# The volume per atom of crystals that contain boron and the choice of a suitable crystal

Among 9 crystals that contain boron, one is sought whose volume per atom equals 20.98 Å³ within 0.70 Å³. The candidates are calculated one after the other with PBE in the unnamed code. The mean atomic mass is known for every candidate and is given in the following table.

```
candidate         structure  mean atomic mass (u)
GaB               rock salt                 40.27
Ga2TlBSb4                Cm                105.21
B4N3                  P-6m2                 12.18
B6N                    P6mm                 11.27
B3As2                 P-3m1                 36.45
TlB2               fluorite                 75.33
Al3BSb4               P-43m                 72.35
ZrB2                 P4/mmm                 37.61
WSiB3      cubic perovskite                 48.87
```

Since earlier results for crystals that contain boron show that a higher mean atomic mass mostly accompanies a larger volume per atom, this relation serves as a guide in choosing among the candidates. For B6N, the first candidate, the calculation gives 9.00 Å³. The value is too low. Taking WSiB3 next, whose mean atomic mass is 48.87 u and thus higher, gives 11.25 Å³. The result lies below the target. The next choice is therefore TlB2, whose mean atomic mass of 75.33 u is higher. Its result is 15.72 Å³. Since the value is too low, a candidate with a higher mean atomic mass is chosen, namely Ga2TlBSb4 (105.21 u). The calculation gives 28.69 Å³. Since the required mean atomic mass should lie between 75.33 u and 105.21 u, as the results and the guiding rule indicate, and since no untried candidate has a mean atomic mass in that interval, the search closes without a result. The closest value found was TlB2's, 15.72 Å³.